We are looking among 10 crystals of two elements for one with a minimum direct gap of 3.59 eV, to within 0.20 eV. Each candidate is calculated separately with LDA in GPAW.

The following table collects the volume per atom of the candidates from earlier calculations.

| candidate | volume per atom (Å³) |
|---|---|
| SiSe2 (P2_1/c) | 24.722 |
| AgI (wurtzite) | 32.239 |
| BN (P-6m2) | 8.603 |
| MgO (wurtzite) | 11.417 |
| MgS (wurtzite) | 21.827 |
| Li3N (ReO3 type) | 14.044 |
| LuF3 (P-3m1) | 13.145 |
| GaS (C2/m) | 20.709 |
| CO2 (P6_422) | 7.876 |
| Bi2Se3 (Pnma) | 26.446 |

A useful guide for crystals of two elements: in earlier results, a larger volume per atom mostly came with a smaller minimum direct gap. We choose candidates with this in mind. First up is Bi2Se3, with a result of 0.84 eV. Since we fell short, we look for a smaller volume per atom. Li3N, at 14.044 Å³, gives 1.87 eV. Below target, so we go to CO2, whose volume per atom is smaller at 7.876 Å³. Result: 6.40 eV. Fitting a straight line to the last two results gives an estimated volume per atom of 11.702 Å³. MgO, at 11.417 Å³, is the best match left. It yields 3.54 eV. The result lies within the tolerance, so this crystal is the one we wanted.